## Which of the crystals of space group R3 has the wanted volume per atom

Among 11 crystals of space group R3, we looked for one with a volume per atom of 11.2 Å³, allowing 0.1 Å³, and evaluated the candidates one by one with MACE-MPA-0 in MACE.

Below, each candidate is shown with its known mean atomic mass.

```
candidate,mean atomic mass (u)
ZnIn2SnO6,50.97
FeRuBi2O6,67.09
Sc5Ga3O12,31.30
LaSc3O6,36.98
SnBiPS6,61.22
Al3FeO6,23.28
Mg2ZrGeO6,30.85
LaRu2BiO6,64.60
LiTiSnBiO6,47.85
ScTiAl2O6,24.28
Sc2FeBiO6,45.07
```

For crystals of space group R3, earlier results show a larger volume per atom mostly where the mean atomic mass is higher, so this trend guides the search.

1. We started with Sc2FeBiO6, which gives 12.8 Å³.
2. Since the result is too high, we chose LaSc3O6, whose mean atomic mass is lower at 36.98 u, and obtained 13.0 Å³.
3. Against the rule of thumb, LaSc3O6 took the value further from the target, which shows that the mean atomic mass alone does not decide the outcome. The search went on. Since the result is too high, we chose Mg2ZrGeO6, whose mean atomic mass is lower at 30.85 u, and obtained 11.0 Å³.
4. A straight line through the last two results puts the target at a mean atomic mass of about 31.46 u. Of the remaining candidates, Sc5Ga3O12 (31.30 u) comes nearest, and it gives 11.2 Å³.

This is within the tolerance, so the crystal sought has been found after four runs.